So for SnO2 (I4_1/amd), we're looking for the biaxial strain in the (100) plane where the band gap comes out at 3.900 eV, within 0.040 eV. The runs are G0W0@PBE, done in VASP. We didn't relax the structures in this step. They'd been relaxed with PBEsol before. The choices are -4.5, -3, -1.5 and 0 %. Those are the only settings we can run.

First run: 0 %. Result: 3.125 eV. The first run used the extreme setting. Its value came out too low. That leaves one direction. We try -1.5 % and get 3.385 eV.

The straight line through the last two results reaches the target near -4.5 %. So next is -4.5 %, the closest we have. That gives 3.874 eV. Close enough to 3.900 eV. We can stop.